Target: a maximum zone-centre phonon frequency without LO shift of 114.9 cm⁻¹, within 20.0 cm⁻¹, among 10 crystals that contain lutetium. Candidates are run one by one with PET-OMAD-S in UPET.

The candidates and their known mean atomic masses:

| candidate | structure | mean atomic mass (u) |
|---|---|---|
| LuNbO4 | I4_1/amd | 55.3 |
| LuIr | CsCl type | 183.6 |
| LuTlCu2 | Heusler | 126.6 |
| LuAlHgC2 | P-4m2 | 85.3 |
| LuScIn2N4 | P2/m | 63.2 |
| LuAg2 | I4/mmm | 130.2 |
| Lu2Mg9Sc | P-3m1 | 51.1 |
| LuCuS2 | P3m1 | 75.7 |
| LuNi2 | cubic Laves | 97.5 |
| LuYBiAs | R3m | 136.9 |

Among crystals that contain lutetium, a higher mean atomic mass has mostly gone with a lower maximum zone-centre phonon frequency without LO shift in earlier results, and the choice follows this.

1. First: LuScIn2N4, with a maximum zone-centre phonon frequency without LO shift of 580.9 cm⁻¹.
2. Too high. Next comes LuYBiAs, with a higher mean atomic mass of 136.9 u, giving 167.5 cm⁻¹.
3. The result exceeds the target, so the search moves to a higher mean atomic mass: LuIr (183.6 u) yields 125.7 cm⁻¹.

This crystal is the one looked for, found after three runs.